## Finding the pressure that gives BaF2 (fluorite) a chosen mean nearest-neighbour distance

At which pressure does the mean nearest-neighbour distance of BaF2 (fluorite) come to 2.652 Å, within 0.004 Å? We determine this with PET-OMAD-S+D3(BJ) in UPET 0.3.1. Calculations are possible at 0, 2, 4, 6 and 8 GPa and at no intermediate or further settings.

The search begins at 8 GPa, where the result is 2.561 Å. So far the result is too low, and pressure usually brings the atoms closer together. The search therefore continues with 4 GPa and obtains 2.598 Å. From a linear estimate through the last two runs, the target lies at about -1.8 GPa. The closest setting we can use is 0 GPa, which gives 2.649 Å. The value falls within the tolerance, and the search concludes here.